Calculations with PBEsol in VASP were run to find the biaxial strain in the (0001) plane that brings the mean nearest-neighbour distance of NaLiNb2O6 (R3) to 1.972 Å, within 0.001 Å. Only the following settings are available for the runs: 0, +1.2, +2.4 and +3.6 %.

The first run, at +2.4 %, gives 1.968 Å.

Because stretching a crystal usually moves its atoms apart, a value that is too low calls for a move toward +3.6 %. The run there gives 1.972 Å.

Since the result falls within the tolerance of the target, the search ends.